A crystal with a chosen ionisation energy among single layers

Which of 10 single layers has an ionisation energy of 4.99 eV, within 0.05 eV? Each candidate is calculated in turn. The calculations use PBEsol in Quantum ESPRESSO. The structures used here come from an earlier relaxation with rev-vdW-DF2. Earlier calculations give the band gap of each candidate. The table lists them.

```
candidate  band gap (eV)
GeSnSe2             0.78
WTe2                1.12
SnO                 2.96
GeS                 1.56
GeBi2Te4            0.94
PbO                 2.65
PbBr2               2.76
GeSnS2              0.93
BN                  4.64
GeSnSeS             0.66
```

The candidates are single layers. For such single layers, earlier results link a larger band gap with a higher ionisation energy in most cases. The choice relies on this link.

1. The search starts with BN. The result is 5.90 eV.
2. This lies above the target. The search moves to a smaller band gap. The candidate is SnO (2.96 eV), and it gives 5.47 eV.
3. Linear estimate: the target lies at a band gap of about 1.08 eV. Among those left, WTe2 is closest, with 1.12 eV. It gives 4.70 eV.
4. A straight line through the last two results puts the target at a band gap of about 1.81 eV. Of the remaining candidates, GeS comes nearest, at 1.56 eV. It gives 4.99 eV.

The match is found. The search ends here, after four runs.